The question is at which biaxial strain in the (10-10) plane the maximum zone-centre phonon frequency without LO shift of MgCdSeS (P3m1) reaches 290.6 cm⁻¹, within 0.9 cm⁻¹. Calculations with PBE in VASP answer it. Runs could be performed at -2.4, -1.2, 0, +1.2 and +2.4 % and at no other settings.

Starting at 0 %, the result is 293.2 cm⁻¹. This is too high, and a single run does not show which way to go, so a second run is made at −2.4 %. It gives 304.6 cm⁻¹. The last step led away from the target, and the run at +2.4 %, on the other side, yields 285.0 cm⁻¹. A straight line through the last two runs reaches the target at about +1.0 %. The nearest available setting, +1.2 %, gives 288.7 cm⁻¹. The target of 290.6 cm⁻¹ lies between the results for the neighbouring settings 0 % and +1.2 %, yet neither comes within the tolerance. The closer is +1.2 %, with 288.7 cm⁻¹, and a straight line between the two results reaches the target at about +0.7 %.